**Searching among crystals of space group Pm that contain selenium for a chosen band gap**

Out of 10 crystals of space group Pm that contain selenium, one is sought whose band gap equals 0.99 eV within 0.04 eV. The band gap is computed candidate by candidate with LDA in GPAW 26.7.0. The crystal structures were relaxed beforehand with PBE.

For each candidate the mean atomic mass is known in advance, as listed below.

```
candidate     mean atomic mass (u)
TaNbSe5                       95.5
Cd3HgSe4                     106.7
Sn2Pb2Te2SeS                 127.3
ZnCdTeSe                      96.1
Zn2Hg2TeSeS2                 100.3
PdPtTe2Se2                   119.1
Mg4Zn4Te5Se3                  77.1
Al4Te2SeS                     59.3
Pb4Te2SeS                    149.4
MgZn2CdTe3Se                  91.2
```

Earlier results for crystals of space group Pm that contain selenium show that the mean atomic mass and the band gap mostly move in opposite directions. This trend guides the choice of candidates.

The first candidate is TaNbSe5. Its band gap comes out as 0.00 eV. The result is below the target. Moving to a lower mean atomic mass leads to Al4Te2SeS, whose mean atomic mass is 59.3 u. The calculation gives 1.37 eV. A straight line through the last two results puts the target at a mean atomic mass of about 69.3 u. Of the remaining candidates, Mg4Zn4Te5Se3 comes nearest, with 77.1 u. It gives 0.97 eV. This crystal meets the target of 0.99 eV within the tolerance. Three runs were needed in total.